This section searches 14 crystals of three elements for a Young's modulus of 117.55 GPa within 6.00 GPa. Each candidate is calculated in turn with SevenNet-0 in SevenNet 0.13.0. For each candidate, the volume per atom is already known from earlier calculations:

| candidate | structure | volume per atom (Å³) |
|---|---|---|
| TaNbW2 | F-43m | 17.06 |
| Ga3CoCu | P3m1 | 14.47 |
| Ta4NbC5 | R-3m | 11.30 |
| Sr2NF | R-3m | 19.37 |
| Sc3C2I | P-3m1 | 16.72 |
| V6CN2 | P-31m | 10.71 |
| Al5AsP4 | I-4m2 | 21.30 |
| MnCo2Ni | Pmm2 | 10.91 |
| LiTaTe2 | P6_3/mmc | 23.23 |
| Mg6As3P | R-3m | 23.58 |
| NbBiO4 | Cmmm | 14.70 |
| Nb4S5O5 | P-1 | 22.90 |
| NaNiF3 | cubic perovskite | 12.77 |
| In4SiO8 | C2/m | 13.66 |

Earlier results establish a rule that holds for crystals of three elements: as the volume per atom rises, the Young's modulus mostly falls. This rule steers the search. The first candidate is Al5AsP4, and its Young's modulus comes out as 87.16 GPa. To bring the result up, we take a crystal with a smaller volume per atom, namely Sr2NF at 19.37 Å³. Its result is 68.26 GPa. Contrary to the rule of thumb, Sr2NF takes the result further from the target, which shows that the volume per atom is not all that counts. To bring the result up, we take a crystal with a smaller volume per atom, namely Sc3C2I at 16.72 Å³. Its result is 144.26 GPa. The last two results, joined by a straight line, point to a volume per atom of about 17.65 Å³. Among the candidates left, TaNbW2 with 17.06 Å³ is nearest, and its result is 116.71 GPa. With this value within the tolerance, the search has found its crystal after four runs.